Selection of a crystal by density from crystals that contain cerium

Among 8 crystals that contain cerium, a crystal with a density of 4.72 g/cm³, within 0.30 g/cm³, was sought by calculating the density of one candidate after another with PET-OMat-S in UPET.

The candidates are listed below together with their known mean atomic masses.

```
candidate              mean atomic mass (u)
LiCeBi (half-Heusler)                   119
CeB6 (Pm-3m)                             29
CeMg (CsCl type)                         82
Ce4CdCu2Au (Pmmm)                       125
CeIr2Si2 (I4/mmm)                       116
CeZnCu (Imm2)                            90
CeIr3 (R-3m)                            179
SrCeAlO4 (I4mm)                          46
```

For crystals that contain cerium, earlier calculations indicate that the density is mostly higher where the mean atomic mass is higher. The search made use of this.

The initial candidate, LiCeBi, has a calculated density of 7.26 g/cm³.

The value being too high, the search turns to CeZnCu, which has a lower mean atomic mass (90 u). Its calculated value is 7.66 g/cm³.

With CeZnCu, the result moved away from the target despite the rule of thumb, a sign that the mean atomic mass does not account for everything. As the value is above the target, SrCeAlO4 is chosen next for its lower mean atomic mass of 46 u, and it gives 5.95 g/cm³.

This is too high, so a crystal with a lower mean atomic mass is taken next: CeB6, with a mean atomic mass of 29 u. It gives 4.86 g/cm³.

Its result meets the target of 4.72 g/cm³ within the tolerance, which identifies it as the crystal sought.